# Search for a specified Grüneisen parameter among crystals of space group P-4m2

Calculations with PBEsol in Quantum ESPRESSO are used to search 12 crystals of space group P-4m2 for a Grüneisen parameter of 1.03, within 0.02. One candidate is calculated at a time.

Earlier calculations provide the shear modulus for each candidate. These values are given in the following table.

```
candidate	shear modulus (GPa)
Si3Ge	59.6
Si7Sn	53.5
MgCdTe2	12.7
Al2PN	60.0
NbSiC2	45.1
GaBN2	178.2
HgCdTe2	13.6
Li2Al2SiGe	52.3
GaBP2	83.6
In2SbAs	21.9
Cd2SeS	16.2
GaBAs2	67.2
```

Earlier results for crystals of space group P-4m2 show that those with a higher shear modulus mostly have a larger Grüneisen parameter. This guides the choice of the next candidate.

1. The initial candidate is MgCdTe2, which gives 0.41.
2. The result lies below the target, so GaBP2 is taken next because of its higher shear modulus of 83.6 GPa. It gives 0.72.
3. Since the result falls short of the target, the next candidate should have a higher shear modulus. This is GaBN2 (178.2 GPa), which gives 1.03.

This crystal matches the target of 1.03 within the tolerance. The search ends after three runs.